# Gap between filled and empty levels of Si2N2O (Cmc2_1) as a function of share of Si replaced by Ru

For Si2N2O (Cmc2_1), the share of Si replaced by Ru is sought that gives a gap between filled and empty levels of 1.409 eV to within 0.020 eV. Each setting is evaluated with r2SCAN+rVV10 in the unnamed plane-wave code. Runs can be carried out at 0, 6.25, 12.5 and 25 %, and at no other settings.

For the first run, at 25 %, the value obtained is 1.054 eV. Because the opening run at the extreme end of the range already produced a value below the target, the search could move in one direction only. At 12.5 % the result was 1.376 eV. Since the last step did not go far enough, the setting is moved further in the same direction, to 6.25 %, where the result is 1.467 eV. The target 1.409 eV falls between the results for 6.25 % and 12.5 %, which are adjacent settings. Both miss the tolerance. Closest: 12.5 %, at 1.376 eV. A straight line between the two results crosses the target near 10.2 %.

The following table collects every run described in this article, arranged in the sequence in which it was performed.

```
share replaced (%)  gap between filled and empty levels (eV)
25                                                     1.054
12.5                                                   1.376
6.25                                                   1.467
```